# Screening crystals that contain barium for a given refractive index

Which of 10 crystals that contain barium has a refractive index of 2.39, within 0.02? We calculate the refractive index for one candidate at a time with PBEsol in VASP.

From earlier calculations, we have the following values of band gap for the candidates.

```
candidate  structure  band gap (eV)
BaSr3O4        Pm-3m            2.3
BaTaSbO6       F-43m            2.6
Ba2TeS        P4/mmm            1.6
BaCaC2O6        R-3m            4.2
Ba2BrClF2       P4mm            4.9
BaLaAlO4        I4mm            2.7
Ba3PbTe4       Pm-3m            1.1
BaW2PbO8         I-4            3.6
BaCaTiO4        I4mm            1.8
BaSrZr2O6       Imm2            3.5
```

The choice is guided by earlier results for crystals that contain barium: those whose band gap is larger mostly have a refractive index that is lower.

1. The search opens with BaW2PbO8, and its refractive index is 2.07.
2. The last result is too low, which points to a crystal with a smaller band gap. For BaTaSbO6, with 2.6 eV, we get 2.17.
3. The value falls short, so we move to BaCaTiO4, with a smaller band gap of 1.8 eV, and obtain 2.29.
4. From a linear estimate based on the last two results, the target lies at a band gap of about 1.1 eV. Among those left, Ba3PbTe4 is nearest (1.1 eV) and gives 3.02.
5. The last two results, joined by a straight line, suggest a band gap of about 1.7 eV. The closest remaining match is Ba2TeS, with 1.6 eV, giving 2.39.

That settles it: this is the crystal the search set out to find.